The aim of this search is a density of 2.90 g/cm³ within 0.20 g/cm³ among 11 crystals that contain aluminium. The density of each candidate was calculated individually with LDA in GPAW.

The mean atomic mass of each candidate is already known and is listed in the following table.

```
candidate	mean atomic mass (u)
GaAlP2 (Pmn2_1)	39.66
ScAl2BiO6 (I-42m)	40.39
CaAl2Si2 (P-3m1)	30.04
Al6CuAg (P4/mmm)	41.66
Al2BiP (R3m)	73.48
AlFe2Sn (Heusler)	64.35
Al2GaP3 (I-4m2)	36.10
AlCuS2 (I-42d)	38.66
TiAl5Ir (P4/mmm)	53.57
AlCuSe2 (I-42d)	62.12
NbAl6Mo (C2/m)	43.84
```

Earlier results for crystals that contain aluminium show that those with a higher mean atomic mass mostly have a higher density. I used this to guide the choice of the next candidate.

The first candidate is Al2BiP, whose density comes out as 4.87 g/cm³.

To bring the result down, I turned to AlCuSe2, which has a lower mean atomic mass of 62.12 u. Its result is 4.97 g/cm³.

This does not follow the rule of thumb: AlCuSe2 lies further from the target. The mean atomic mass alone therefore does not decide the result, and I continued. Since the result exceeds the target, the next candidate has a lower mean atomic mass. I took NbAl6Mo (43.84 u) and obtained 4.88 g/cm³.

Because this is too high, I picked CaAl2Si2 next, with a lower mean atomic mass (30.04 u). The calculation yields 2.48 g/cm³.

A straight line through the last two results puts the target at a mean atomic mass of about 32.45 u. Of the remaining candidates, Al2GaP3 comes nearest (36.10 u), and it gives 2.98 g/cm³.

The search therefore ends here, with this crystal as the one sought.